Which of 10 films that contain cadmium has an ionisation energy of 5.579 eV, within 0.050 eV? The ionisation energy is calculated for one candidate at a time with r2SCAN in VASP. For each candidate, the mean nearest-neighbour distance from earlier calculations is as follows.

```
candidate	crystal structure	film	mean nearest-neighbour distance (Å)
CdHg4Te5(100)	I-4m2	4.6 Å	2.7652
AlCdAsSe(11-20)	R3m	4.1 Å	2.4278
MgZn3Cd2S6(10-10)	P31m	17.6 Å	2.3570
CdTiO3(10-11)	R-3	13.0 Å	1.9295
Zn2CdS3(100)	Cmc2_1	17.8 Å	2.3395
MgCdAsCl(11-20)	P3m1	6.6 Å	2.4884
ZnCdSe2(010)	Pmc2_1	21.6 Å	2.5013
ZnCd4Te5(11-20)	R3m	4.5 Å	2.7084
CdGeAs2(110)	I-42d	8.4 Å	2.4619
V2CdO6(010)	C2/m	7.2 Å	1.7445
```

Candidates are selected according to a trend among films that contain cadmium: earlier results show that a larger mean nearest-neighbour distance mostly goes with a lower ionisation energy.

1. The first calculation, of CdTiO3(10-11), yields 6.397 eV.
2. Too high, so the search turns to a larger mean nearest-neighbour distance, choosing MgZn3Cd2S6(10-10) (2.3570 Å), which gives 6.370 eV.
3. To lower the result, ZnCd4Te5(11-20), with a larger mean nearest-neighbour distance of 2.7084 Å, is calculated next: 5.645 eV.
4. The last two results, joined by a straight line, point to a mean nearest-neighbour distance near 2.7404 Å. Among those left, CdHg4Te5(100) at 2.7652 Å is closest, and it gives 5.285 eV.

The results so far and the search rule place the sought crystal at a mean nearest-neighbour distance between 2.7084 Å and 2.7652 Å, but none of the remaining candidates falls in this range. The closest result, 5.645 eV, was obtained for ZnCd4Te5(11-20).